Which biaxial strain in the (001) plane brings Ca2Cu6P5 (I4/mmm) to the wanted density

Here is how I looked for the biaxial strain in the (001) plane that brings the density of Ca2Cu6P5 (I4/mmm) to 5.235 g/cm³, within 0.010 g/cm³. All runs used PET-OMat-S in UPET. Runs are possible at -2, -1, 0, +1 and +2 % and at no setting in between.

First I tried 0 % and got 5.181 g/cm³.

With the current value too low, and given that stretching a crystal usually lowers its density, the sensible next step was -1 %. It produced 5.235 g/cm³.

With 5.235 g/cm³ at -1 %, the target of 5.235 g/cm³ is reached, in two runs altogether.